**Mean nearest-neighbour distance of Ga3AsPN (P3m1) as a function of biaxial strain in the (11-20) plane**

For Ga3AsPN (P3m1), which biaxial strain in the (11-20) plane gives a mean nearest-neighbour distance of 2.1695 Å? Within 0.0020 Å is close enough. Calculations with PBE in VASP will tell. Runs are only possible at -2.4, -1.2, 0, +1.2 and +2.4 %.

To begin, we take 0 %. This yields 2.2073 Å. So far the value is too high. Since stretching a crystal usually moves its atoms apart, the search moves to -2.4 %. The result is 2.1694 Å.

That is close enough to 2.1695 Å. The search stops after two runs. For a more precise answer, interpolate between the runs. Exactly 2.1695 Å corresponds to about -2.39 %.